**Finding the strain along [001] under uniaxial stress that gives LuF3 (ReO3 type) a chosen density**

The strain along [001] under uniaxial stress is varied for LuF3 (ReO3 type). The aim is a density of 4.957 g/cm³, with a tolerance of 0.008 g/cm³. VASP computes each run with PBEsol. The available settings are -1.2, 0, +1.2 and +2.4 %. No others can be used.

We start at +1.2 %. The result is 4.907 g/cm³. The value so far is too low. We know that stretching a crystal usually lowers its density. The next setting is therefore 0 %. It gives 4.961 g/cm³. This is within the tolerance. The search ends.